# Using the share of Zn replaced by Hg to bring the density of ZnTe (zinc blende) to a wanted value

Suppose we need ZnTe (zinc blende) with a density of 6.2 g/cm³, within 0.1 g/cm³. Which share of Zn replaced by Hg achieves this? Calculations with r2SCAN in the unnamed code will tell. Calculations are available only at the following settings: 0, 25, 50, 75 and 100 %.

We begin at 0 % and obtain 5.6 g/cm³. Here the first result is too low, and it came from an extreme setting. That leaves settings on one side only. Taking 25 % next, we obtain 6.2 g/cm³. This is within the tolerance, so the search ends.